At which strain along [111] under uniaxial stress does the volume per atom of TiNiGe (half-Heusler) reach 14.73 Å³, within 0.01 Å³? HSE06 calculations in VASP 6.6.1 answer this. The entries for this crystal cover 0, +0.8, +1.6 and +2.4 % and no other settings.

The search begins at 0 % with a result of 14.67 Å³. The last result is too low. As stretching a crystal usually gives it more volume, the next candidate is +1.6 %, whose run gives 14.79 Å³.

A linear estimate through the last two points gives about +0.80 %, so the next run is at +0.8 %. It yields 14.73 Å³. With this run the target of 14.73 Å³ is reached within the tolerance, after three runs in all.